Here is how I searched 12 films with (0001) faces for a surface energy of 1.2 J/m², to within 0.1 J/m². Each candidate was calculated separately with rigid-ion Morse in LAMMPS 22 Jul 2025.

The table below lists the mean nearest-neighbour distance of each candidate, which I took from earlier calculations.

```
candidate,crystal structure,film,mean nearest-neighbour distance (Å)
Al2O3(0001),R-3c,8.7 Å,1.751
CaSnO3(0001),R-3,15.2 Å,2.084
Ti3Zn2O8(0001),R-3m,9.4 Å,1.950
MgO(0001),P6_3/mmc,6.3 Å,2.025
SiO2(0001),P3_221,12.7 Å,1.559
MgGeO3(0001),R-3,9.2 Å,1.883
Sc2O3(0001),R-3c,9.6 Å,2.005
MgSiO3(0001),R-3,18.3 Å,1.773
TiCoO3(0001),R-3,14.0 Å,1.931
MgTiO3(0001),R-3,14.0 Å,1.873
ZnSnO3(0001),R-3,9.5 Å,1.989
Li2MnO2(0001),P-3m1,15.7 Å,2.033
```

From what we already know about films with (0001) faces, a lower surface energy usually comes with a larger mean nearest-neighbour distance. That guided the next pick. The first crystal I calculated was CaSnO3(0001), which gave 1.0 J/m². That was too low. I tried Li2MnO2(0001) next, with a mean nearest-neighbour distance of 2.033 Å, which is smaller, and found 0.7 J/m². The result for Li2MnO2(0001) moved away from the target, against the rule of thumb, so the mean nearest-neighbour distance clearly isn't all that counts. I carried on with the search. As the last result was too low, the search moved to a smaller mean nearest-neighbour distance and took TiCoO3(0001) (1.931 Å), giving 1.0 J/m². Following a straight line through the last two results, the target lies at a mean nearest-neighbour distance of about 1.863 Å. The nearest crystal left is MgTiO3(0001) (1.873 Å), and its result was 2.2 J/m². The result exceeded the target, and a candidate with a larger mean nearest-neighbour distance was chosen, MgGeO3(0001) at 1.883 Å. This gave 1.2 J/m². So this one fits, and I did not need to look further.